This search covers 13 crystals that contain barium. The target is a minimum direct gap of 4.01 eV, within 0.10 eV. SCAN calculations in VASP 6.6.1 are run for one candidate at a time. The crystal structures were relaxed beforehand with r2SCAN.

The known mean atomic mass of each candidate is given in the following table.

| candidate | structure | mean atomic mass (u) |
|---|---|---|
| Ba3HfTi2O9 | Pmm2 | 55.35 |
| BaSrZr2O6 | Pmm2 | 50.34 |
| BaHfSi3O9 | P-6c2 | 38.86 |
| BaSrZr2O6 | Cmmm | 50.34 |
| BaSe | rock salt | 108.15 |
| Ba4Nb2O9 | P-3m1 | 58.61 |
| Ba3HfGeO7 | I4mm | 64.59 |
| BaO | rock salt | 76.66 |
| Ba2TiSnO6 | P4/mmm | 53.72 |
| Ba2CaWO6 | I4/m | 59.46 |
| BaTiFe2O6 | R3 | 39.29 |
| BaNaZrBiO6 | P4/nmm | 55.65 |
| Ba3GeSe4 | P4/mmm | 100.06 |

Earlier results indicate a rule for crystals that contain barium. Those with a higher mean atomic mass mostly show a smaller minimum direct gap. The search relies on this rule.

First, BaSe is calculated. The result is 2.59 eV. Too low, so we move to a lower mean atomic mass. The candidate is Ba3HfGeO7, at 64.59 u. The calculation yields 3.24 eV. The value is below the target. The next candidate needs a lower mean atomic mass. BaSrZr2O6 (Pmm2) has 50.34 u and gives 4.07 eV. This matches the target of 4.01 eV within the tolerance. It is the crystal that was sought.